Question: at which biaxial strain in the (100) plane does the volume per atom of Ti3NbO8 (C2/m) reach 10.851 Å³, within 0.020 Å³? Calculations with PBEsol in VASP 6.6.1 answer it. Runs are possible only at -2.4, -1.2, 0, +1.2 and +2.4 %.

We start at 0 % and get 10.710 Å³. With the value too low, the search turns to +2.4 %, because stretching a crystal usually gives it more volume. The run gives 10.886 Å³. The target falls between the values at 0 % and +2.4 %. A run at +1.2 %, which lies between them, gives 10.798 Å³. The search ends without a match. The target of 10.851 Å³ lies between the results for +1.2 % and +2.4 %, two neighbouring settings, yet both miss by more than the tolerance. +2.4 % comes closest and gives 10.886 Å³. Linear interpolation puts the target at about +1.9 %.